The target is a formation energy of -0.5136 eV/atom, with a tolerance of 0.0400 eV/atom. There are 14 crystals that contain tungsten to choose from. Each formation energy comes from an optB86b-vdW calculation in VASP.

The following values of the mean nearest-neighbour distance were calculated earlier. There is one per candidate.

```
candidate          mean nearest-neighbour distance (Å)
RbWP2F (P4/mmm)                                 2.4882
WSnS4 (P-3m1)                                   2.5089
WMo (CsCl type)                                 2.7356
Nb3W5 (Im-3m)                                   2.7786
VW2Si6 (Fmmm)                                   2.5863
RbWN2F (P4/mmm)                                 2.1898
Re2W3 (R-3m)                                    2.6846
TaWC2 (P4/mmm)                                  2.2043
RbWAs2F (P4/mmm)                                2.5280
W5Mo3 (P4/mmm)                                  2.7322
TaW2MoS8 (Pmm2)                                 2.4213
ZrVW (Imma)                                     2.7829
TiAlWC (P-3m1)                                  2.2771
TiTaAl5W (P4/mmm)                               2.7659
```

Earlier results for crystals that contain tungsten show a trend. Those with a larger mean nearest-neighbour distance mostly have a higher formation energy. This trend guides the choice of candidates. The first candidate is ZrVW. Its formation energy comes out as -0.0871 eV/atom. This lies above the target. Next is RbWAs2F, whose mean nearest-neighbour distance is smaller, at 2.5280 Å. Its result is -0.5099 eV/atom. This crystal meets the target. No further candidates were checked.